## Finding the pressure that gives TiNiSi (half-Heusler) a target lattice parameter a

The goal is the pressure that brings the lattice parameter a of TiNiSi (half-Heusler) to 5.4878 Å, within 0.0070 Å. We calculate with r2SCAN in VASP 6.6.1. The data set contains runs at 0, 5, 10 and 15 GPa only.

We start at 15 GPa and obtain 5.4045 Å. The value so far is too low. Since pressure usually shortens the lattice parameters, the search moves to 5 GPa, which gives 5.4905 Å. With this result inside the tolerance, the search is complete. By interpolation, the value would be exactly 5.4878 Å at about 5.31 GPa.